Question: at which biaxial strain in the (110) plane does the mean nearest-neighbour distance of ScBiTeO2 (I4mm) come to 2.3663 Å, within 0.0020 Å? I answer it with PET-OMAD-S calculations in UPET. I have no settings other than -3, -2, -1 and 0 % to work with.

At 0 % the result is 2.3872 Å. The value so far is too high. Since stretching a crystal usually moves its atoms apart, I moved to −1 %, which gave 2.3768 Å. From a straight line through the last two runs: about −2.0 %. Next run at −2 %, the closest I can use. Result: 2.3667 Å. This result is within the tolerance, so no further runs are needed.